We want the share of Cl replaced by F at which LiCl (rock salt) has a volume per atom of 12.8 Å³, within 0.4 Å³. To find it, runs are made with PBEsol in VASP. The choice of settings is limited to 0, 25, 50, 75 and 100 %, and no further values can be calculated.

We begin at 75 %, which gives 10.5 Å³.

The result falls short of the target, but it does not tell us which way to go. A second run at 100 % gives 8.0 Å³.

Drawing a straight line through the last two results, we expect the target at about 52 %. The nearest setting we can use is 50 %. It gives 12.7 Å³.

The result falls within the tolerance, so no further runs are needed. In all, three runs were made.